## Search over share of Al replaced by Ga for a specified mean nearest-neighbour distance of LaAlO3 (cubic perovskite)

The question is at which share of Al replaced by Ga the mean nearest-neighbour distance of LaAlO3 (cubic perovskite) reaches 2.0635 Å, within 0.0009 Å. Calculations with SevenNet-l3i5 in SevenNet are used to answer it. Only the settings 0, 33.3, 66.7 and 100 % were available for the calculations.

The series began at 100 %, with a result of 2.1182 Å. Because the first run was made at the extreme setting and its result was too high, the search can proceed in one direction only. The run at 66.7 % followed and gave 2.0853 Å. According to a linear estimate based on the last two runs, the target lies at about 45 %. The nearest possible setting is 33.3 %, and it gave 2.0656 Å. The last step went in the right direction but not far enough. The next run, at 0 %, gave 2.0633 Å. This result falls within the accepted tolerance around the target of 2.0635 Å. No further setting was tested.